Looking for the biaxial strain in the (0001) plane that puts the mean nearest-neighbour distance of TiWSiC (R3m) at 2.2387 Å to within 0.0006 Å, using PBEsol calculations in SIESTA 5.4.2. The available settings are limited to -2.4, -1.2, 0, +1.2 and +2.4 %, and the answer must be sought among these.

At +2.4 % the first run comes out at 2.2474 Å.

With the value too high and knowing that stretching a crystal usually moves its atoms apart, we step over to 0 %. That run gives 2.2390 Å.

That is within the tolerance, so the search stops here after two runs.